Runs with PBE in Quantum ESPRESSO determine at which biaxial strain in the (001) plane the maximum zone-centre phonon frequency without LO shift of ZrHfO4 (P-4m2) comes to 658 cm⁻¹, within 2 cm⁻¹. Calculations are available only at -1, 0, +1 and +2 %.

The run at +1 % comes first and gives 619 cm⁻¹.

The value is too low. With a single run the direction is unclear, so a second run is made at +2 %. It gives 613 cm⁻¹.

That step led away from the target. Reversing to −1 % gives 657 cm⁻¹.

The result meets the target of 658 cm⁻¹ within tolerance, so the search stops here, after three runs.